Which of 13 crystals with the wurtzite structure has a band gap of 1.92 eV, within 0.20 eV? We calculate the band gap for one candidate at a time, with vdW-DF-C09 in SIESTA. For each candidate, earlier calculations provide the volume per atom. We list these values below.

\begin{tabular}{lr}
\hline
candidate & volume per atom (Å³) \\
\hline
InSb & 35.3 \\
AlP & 20.9 \\
BN & 6.0 \\
AlSb & 29.7 \\
BeTe & 22.4 \\
InN & 16.0 \\
CuO & 11.1 \\
InAs & 28.9 \\
GaN & 11.6 \\
BP & 11.9 \\
BiSe & 31.0 \\
AlN & 10.6 \\
SiGe & 21.8 \\
\hline
\end{tabular}

We draw on earlier results for crystals with the wurtzite structure. In these, a larger volume per atom mostly means a smaller band gap. That steers the choice. BP goes first. It gives 1.07 eV. We need a higher value, so we move to a smaller volume per atom. BN has 6.0 Å³ and gives 5.20 eV. A straight line through the two latest results points to a volume per atom near 10.7 Å³. The remaining candidate closest to this is AlN (10.6 Å³). The calculation yields 4.20 eV. Above the target. Next comes GaN, with a larger volume per atom of 11.6 Å³. It gives 1.79 eV. So this crystal is the one we want. The search ends.